The aim is a density of 5.92 g/cm³ for ZnSn2O3 (P4/nmm), within 0.01 g/cm³, by changing the pressure. Each setting was calculated with r2SCAN+D3(BJ), using VASP. Since the calculations can only be done at 0, 0.5, 1 and 2 GPa, the question really comes down to which of these settings gets closest.

The first run, at 2 GPa, gives 6.04 g/cm³. The current result is too high, and pressure raises the density. Putting those two together, the next setting to try was 0.5 GPa. It gave 5.86 g/cm³. If the value changed linearly, the target would be reached near 1.00 GPa. So the next run is at 1 GPa, the nearest setting available, giving 5.92 g/cm³. That is within the tolerance, so the search stops here.

For reference, here is every run in the order it was done.

| pressure (GPa) | density (g/cm³) |
|---|---|
| 2 | 6.04 |
| 0.5 | 5.86 |
| 1 | 5.92 |